Which of the 10 crystals that contain selenium has a Debye temperature within 4.0 K of 243.4 K? I calculated the candidates in turn with PET-MAD-S 1.6, using UPET. The mean atomic mass of each candidate is already known and is listed below.

| candidate | structure | mean atomic mass (u) |
|---|---|---|
| ZnGa4CdSe8 | C2 | 78 |
| Pb8Te7Se | C2/m | 164 |
| Cd4Hg2Te3Se3 | P3m1 | 123 |
| Cu4TeSeS2 | P3m1 | 66 |
| Bi4Se3SI4 | Pm | 134 |
| Sn4TeSe3 | Pm-3m | 105 |
| Sn2Pb4TeSe2S3 | Cm | 121 |
| Mg3Te2Se | P3m1 | 68 |
| Zn3HgTe2Se2 | P3m1 | 101 |
| Mg3Zn3Se2S4 | R3 | 46 |

Earlier results for crystals that contain selenium show that those with a higher mean atomic mass mostly have a lower Debye temperature, and this is used to guide the choice of candidates. For the first candidate, Mg3Zn3Se2S4, the Debye temperature comes out as 311.9 K. The value is too high. Moving to a higher mean atomic mass, the next candidate was ZnGa4CdSe8, with 78 u, and it gave 241.7 K. This crystal is accordingly the one that was being looked for, and no further candidates need to be examined.